Which of 10 crystals of space group Pmn2_1 has a density of states near the Fermi level of 0.341 states/eV per atom, within 0.010 states/eV per atom? I calculate the density of states near the Fermi level with LDA in VASP 6.6.1, one candidate at a time. The geometries come from a prior relaxation carried out with PBE.

The candidates and their known mean atomic mass are as follows.

```
candidate	mean atomic mass (u)
CoCuSiGe	55.80
Ni2SiGe	54.53
PdPtSi2	89.42
Pd2SiGe	78.39
SiGe2Pb	95.14
NiPdB	58.64
TiPtSi2	74.78
NiPdGe2	77.59
Co2CS	40.48
TiMoSi2	50.00
```

In earlier results for crystals of space group Pmn2_1, the density of states near the Fermi level mostly went down when the mean atomic mass went up. This guides the search.

1. First I calculate SiGe2Pb and get 0.125 states/eV per atom.
2. That is too low, so I take a crystal with a lower mean atomic mass next: TiPtSi2, whose mean atomic mass is 74.78 u. It gives 0.381 states/eV per atom.
3. The straight line through the last two results crosses the target at a mean atomic mass near 77.96 u. The nearest candidate still open is NiPdGe2, with 77.59 u, and its result is 0.332 states/eV per atom.

This is the crystal I was looking for, so the search ends here.